This search goes through 16 crystals that contain lead looking for a band gap of 3.111 eV within 0.100 eV. The band gap of each candidate comes from a separate LDA calculation in VASP.

From earlier calculations, the formation energy of every candidate is already known:

```
candidate	formation energy (eV/atom)
HfTiPb2O6 (Pmm2)	-2.80
Ge3SnPb4 (Pmm2)	0.24
Sr2RuPbO6 (I4/m)	-2.11
MgCd3Pb2O8 (R-3m)	-1.46
Sr2HfPbO6 (I4/m)	-2.95
ZnPbS2 (R3m)	-0.55
SrZrHfPbO6 (F-43m)	-3.28
PbC (WC type)	2.03
Pd3PbS4 (Pmmm)	-0.37
Si4PbC5 (R3m)	0.25
RbNaPb2I6 (P4/mmm)	-1.04
SiGePb2O8 (C2/m)	-1.76
ZrAl2PbO6 (R32)	-3.00
CdPbTe2 (P3m1)	-0.19
NbAlPb2O6 (P4/mmm)	-2.53
Pd4Ge2SnPb (Cc)	-0.46
```

Among crystals that contain lead, a higher formation energy has mostly gone with a smaller band gap in earlier results, and the search uses this to choose candidates.

For ZrAl2PbO6, the first candidate, we get 2.001 eV. Since we fell short, the next choice is SrZrHfPbO6, with a lower formation energy of -3.28 eV/atom. Its result is 3.049 eV. That matches 3.111 eV within the tolerance, so this crystal is the one, found after two runs.